There are 11 candidates, all of them crystals with the cubic perovskite structure. We want one with a Young's modulus of 146.2 GPa, accurate to 9.0 GPa. The calculations use SevenNet-l3i5, run in SevenNet. Earlier calculations provide one number per candidate, the formation energy. The table shows them.

\begin{tabular}{lr}
\hline
candidate & formation energy (eV/atom) \\
\hline
LaFeSe3 & -0.87 \\
CsHgF3 & -2.04 \\
HfPbO3 & -2.55 \\
BaSnO3 & -2.18 \\
SrZrO3 & -3.19 \\
CaTaO3 & -2.76 \\
ZrGeO3 & -1.93 \\
RbPbBr3 & -1.34 \\
SrTiO3 & -3.14 \\
BaTiO3 & -3.08 \\
KHgCl3 & -1.14 \\
\hline
\end{tabular}

We can use a trend found in earlier results for crystals with the cubic perovskite structure. In these crystals, the Young's modulus is mostly lower where the formation energy is higher. That guides our choice. Step 1: calculate SrZrO3. The result is 217.4 GPa. That value is too high. A higher formation energy should help, so we try CaTaO3 (-2.76 eV/atom). The result is 144.6 GPa. This is within the tolerance. So this crystal is the one we were looking for.